**Selecting from crystals that contain aluminium by their longitudinal speed of sound**

Which of 15 crystals that contain aluminium has a longitudinal speed of sound of 5.2 km/s, within 0.2 km/s? We calculate the longitudinal speed of sound for one candidate at a time with PET-OMAD-S+D3(BJ) in UPET. Before starting, we gather the volumes per atom of the candidates from earlier calculations, as shown in the table below.

| candidate | structure | volume per atom (Å³) |
|---|---|---|
| Al3GaIn2Sb2As4 | C2 | 25.6 |
| Al2Ga4PN5 | C2 | 12.2 |
| AlGaIn4As6 | P3m1 | 25.6 |
| Al2GaInSb4 | P1 | 29.2 |
| GaAlN2 | R-3m | 8.7 |
| AlGaInSb3 | Cm | 29.6 |
| AlGaInP3 | Cm | 21.3 |
| YScAl2N4 | R-3m | 10.2 |
| Sc3Al3In2N8 | Cm | 10.4 |
| Al2InSb2As | I-4m2 | 27.6 |
| Al8Sb6AsP | Amm2 | 26.2 |
| Al4AsP3 | Amm2 | 20.5 |
| AlGaIn4P6 | P3m1 | 23.0 |
| Al4GaP5 | Imm2 | 19.9 |
| Al2SbAs | P3m1 | 25.1 |

To choose the next candidate, we rely on a trend seen in earlier results for crystals that contain aluminium: a larger volume per atom mostly comes with a lower longitudinal speed of sound.

For the first candidate, AlGaIn4As6, the calculation gives 4.3 km/s. To bring the result up, we choose AlGaInP3, whose volume per atom is smaller at 21.3 Å³. The calculation gives 5.7 km/s. From the last two results, a straight line reaches the target at a volume per atom of about 22.8 Å³. We take AlGaIn4P6 (23.0 Å³), the nearest remaining candidate, and get 5.1 km/s. This is the crystal we were looking for, and the search ends here.